The question is which of 12 films with (111) faces that contain chlorine reaches a band gap of 2.869 eV, with a tolerance of 0.200 eV. PBE calculations in GPAW test one candidate at a time.

From earlier calculations, the mean nearest-neighbour distance of every candidate is already known.

```
candidate      crystal structure                               film  mean nearest-neighbour distance (Å)
Rb2TiCl6(111)              Fm-3m                             11.8 Å                               2.6169
Sn3Cl(111)                     –  12 Å, H-capped, Cl at the surface                               2.6126
Si3Cl(111)                     –  10 Å, H-capped, Cl at the surface                               2.2244
K2PdCl6(111)               Fm-3m                             17.2 Å                               2.5862
Cs2PbCl6(111)              Fm-3m                             12.5 Å                               2.8293
BaCl2(111)              fluorite                              8.5 Å                               3.1720
Cs2TeCl6(111)              Fm-3m                              6.2 Å                               2.8089
Sr3Cl2F4(111)                  –            10 Å, Cl at the surface                               2.6107
Si4Cl(111)                     –  13 Å, H-capped, Cl at the surface                               2.2456
Rb2TeCl6(111)              Fm-3m                              6.1 Å                               2.7630
K2WCl6(111)                Fm-3m                             11.5 Å                               2.6077
CaCl2(111)              fluorite                              7.6 Å                               2.9125
```

Among films with (111) faces that contain chlorine, a larger mean nearest-neighbour distance mostly goes with a larger band gap, according to earlier results. The choice of candidate follows this.

1. First up is CaCl2(111), with a result of 5.126 eV.
2. That lies above the target. Choosing a smaller mean nearest-neighbour distance leads to Sn3Cl(111), at 2.6126 Å, which gives 0.000 eV.
3. Linear estimate from the last two results: a mean nearest-neighbour distance of about 2.7805 Å. The closest remaining candidate is Rb2TeCl6(111), at 2.7630 Å, giving 2.760 eV.

It is therefore the crystal that was sought, and no further candidates need checking.